**Target transverse strain of Na4SnS4 (P-42_1c): search over strain along [110] under uniaxial stress**

Sought: the strain along [110] under uniaxial stress that gives Na4SnS4 (P-42_1c) a transverse strain of −0.32 %, within 0.04 %. All runs were made with PBE in VASP. No settings other than -2, -1, +1 and +2 % were considered in the calculations.

The value obtained in the first run, at +1 %, is −0.18 %. The next run used +2 %, which gave −0.35 %. This setting was chosen on the side indicated by physics, since a crystal that is stretched in one direction usually shrinks across it and the preceding value was too high. The target −0.32 % is thereby reached within the tolerance, and no further runs were made.